Problem: which of 12 films that contain barium has an ionisation energy of 2.35 eV, within 0.08 eV? The ionisation energy is calculated with PBE in GPAW 26.7.0, one candidate at a time. The geometries come from an earlier relaxation with PBEsol.

The following table lists the band gap of each candidate, known from earlier calculations.

\begin{tabular}{lrrr}
\hline
candidate & crystal structure & film & band gap (eV) \\
\hline
BaPbS2(11-20) & R-3m & 4.3 Å & 2.569 \\
Ba9GaIn2N9(0001) & – & 8 Å, In at the surface & 0.617 \\
BaNaP(10-10) & P-62m & 13.6 Å & 0.596 \\
BaLaHfBiO6(001) & – & 9 Å, Bi at the surface & 2.809 \\
Ba3GaN3(0001) & – & 8 Å, Ga at the surface & 0.604 \\
BaGe3(10-11) & P6\_3/mmc & 3.8 Å & 0.541 \\
Ba9Sc2GaN9(0001) & – & 8 Å, Sc at the surface & 0.402 \\
BaHfS3(11-20) & P3m1 & 8.9 Å & 1.817 \\
BaO(001) & rock salt & 16.8 Å & 2.093 \\
BaH2(010) & Pnma & 10.3 Å & 2.646 \\
BaSnS2(010) & P2\_1/c & 18.0 Å & 1.723 \\
BaLiGaP2(100) & I-4m2 & 4.0 Å & 0.963 \\
\hline
\end{tabular}

Earlier results for films that contain barium show that those with a larger band gap mostly have a higher ionisation energy. This guides the choice of the next candidate.

1. First candidate: Ba3GaN3(0001), with 2.89 eV.
2. To lower the result, Ba9Sc2GaN9(0001) is taken next, with a smaller band gap of 0.402 eV. It gives 2.38 eV.

This crystal meets the target 2.35 eV within the tolerance, so it is the one sought. The search ends after two runs.